# Searching among crystals of space group P3m1 for a prescribed minimum direct gap

The question is which of 14 crystals of space group P3m1 has a minimum direct gap of 2.37 eV, to within 0.20 eV. The minimum direct gap is calculated for one candidate at a time with SIESTA at the PBEsol level. The crystal structures had previously been relaxed with r2SCAN. For each candidate, the mean atomic mass is available beforehand, as shown below.

```
candidate   mean atomic mass (u)
Mg4Hg2SeS5                  61.5
MgZnO2                      30.4
GaAl3N4                     25.8
Mg4TiSiO8                   21.5
Ga3AlN4                     36.5
Si3CO8                      18.7
SrAlSnH                     58.6
La2YSc3O9                   43.0
Al2Ga6AsP7                  47.8
ZrSi3C4                     27.9
LaYIn2O6                    55.3
ScInO3                      41.6
Al5GaAs3P3                  43.5
SiGe7                       67.1
```

Which candidate to try is decided with reference to crystals of space group P3m1, for which earlier work shows that a higher mean atomic mass is mostly accompanied by a smaller minimum direct gap.

1. We begin with Si3CO8, which gives 5.19 eV.
2. This is too high, so a crystal with a higher mean atomic mass is taken next: Al2Ga6AsP7, whose mean atomic mass is 47.8 u. It gives 1.29 eV.
3. A linear estimate places the target at a mean atomic mass of about 39.7 u, and the remaining candidate nearest to it is ScInO3, whose mean atomic mass is 41.6 u. Its result is 2.10 eV.
4. On a linear estimate from the last two results, the target corresponds to a mean atomic mass of roughly 39.5 u. The closest remaining candidate is Ga3AlN4, at 36.5 u, which yields 2.35 eV.

The result agrees with the target of 2.37 eV to within the tolerance, so this crystal is the one required.